Selection among crystals with the fluorite structure of a crystal with a prescribed elastic constant C12

The aim is to identify, among 16 crystals with the fluorite structure, one with an elastic constant C12 of 206.2 GPa within 6.0 GPa. The candidates are calculated one after the other with PET-OMat-S in UPET. The formation energy of each candidate is known from earlier calculations and is listed in the table below.

| candidate | formation energy (eV/atom) |
|---|---|
| LaH2 | −0.66 |
| NiSi2 | −0.35 |
| CoCu2 | 0.67 |
| VH2 | −0.23 |
| RuGe2 | −0.04 |
| NiCu2 | 0.44 |
| MnAl2 | 0.06 |
| NiW2 | 0.77 |
| CoSi2 | −0.44 |
| LuH2 | −0.70 |
| CoGe2 | −0.14 |
| CuW2 | 1.09 |
| TiAl2 | 0.22 |
| PtSn2 | −0.45 |
| ScH2 | −0.69 |
| NiGe2 | −0.17 |

The choice is guided by a trend seen in earlier results for crystals with the fluorite structure: among them, a higher formation energy mostly goes with a higher elastic constant C12.

The calculation is first performed for CoCu2, yielding an elastic constant C12 of 102.9 GPa. To raise the result, a crystal with a higher formation energy is required, and CuW2, with 1.09 eV/atom, is selected. It gives 205.1 GPa. This crystal meets the target of 206.2 GPa within the tolerance and is thus the one that was sought. The search required two runs.